The question is which pressure gives Ga2InAs3 (Imm2) a density of 5.556 g/cm³, within 0.008 g/cm³. It was answered by calculations with r2SCAN in the unnamed code. Calculations are available only at the following settings: 0, 0.5, 1, 1.5 and 2 GPa.

The first run, at 1 GPa, gives 5.482 g/cm³. The value so far is too low. Since pressure raises the density, the next setting to try is 2 GPa, which gives 5.557 g/cm³.

The search is finished: the result lies within the tolerance, reached in two runs. By interpolation between the runs, the value would equal 5.556 g/cm³ at roughly 1.987 GPa.